Target volume per atom of SiGe2Sn (Pmm2) via control of pressure

This search determines the pressure that brings the volume per atom of SiGe2Sn (Pmm2) to 24.339 Å³, within 0.080 Å³. Calculations use PBE and are performed in VASP 6.6.1. Runs are available only at the following settings: 0, 1, 2, 3 and 4 GPa.

Run 1, at 0 GPa: 25.853 Å³.

The current result is too high. It is known that pressure lowers the volume per atom. Accordingly, 1 GPa is chosen next. Result: 25.390 Å³.

A straight line through the last two runs reaches the target at about 3.3 GPa. The nearest available setting is 3 GPa, which gives 24.623 Å³.

Assuming a linear dependence between the last two runs gives 3.7 GPa. The closest setting available, 4 GPa, yields 24.284 Å³.

This meets the target within the tolerance, which concludes the search.

Runs, in chronological order:

<table>
<tr><th>pressure (GPa)</th><th>volume per atom (Å³)</th></tr>
<tr><td>0</td><td>25.853</td></tr>
<tr><td>1</td><td>25.390</td></tr>
<tr><td>3</td><td>24.623</td></tr>
<tr><td>4</td><td>24.284</td></tr>
</table>